This search finds the pressure that gives Si3C (R3m) a Fermi velocity of 9.2 ×10⁵ m/s, within 0.1 ×10⁵ m/s. Each run is an r2SCAN calculation in the unnamed code. Only the settings 0, 5, 10 and 15 GPa can be computed.

At 0 GPa, the first run yields 6.4 ×10⁵ m/s.
The opening run, at an extreme setting, gave too low a value. That leaves settings on a single side. Next is 5 GPa, with a result of 7.2 ×10⁵ m/s.
The linear estimate from the last two runs is about 17.5 GPa. The closest setting available is 15 GPa, which gives 9.2 ×10⁵ m/s.
The value falls within the tolerance, and no further runs are needed.

For reference, the full set of runs follows in chronological order.

| pressure (GPa) | mean Fermi velocity (×10⁵ m/s) |
|---|---|
| 0 | 6.4 |
| 5 | 7.2 |
| 15 | 9.2 |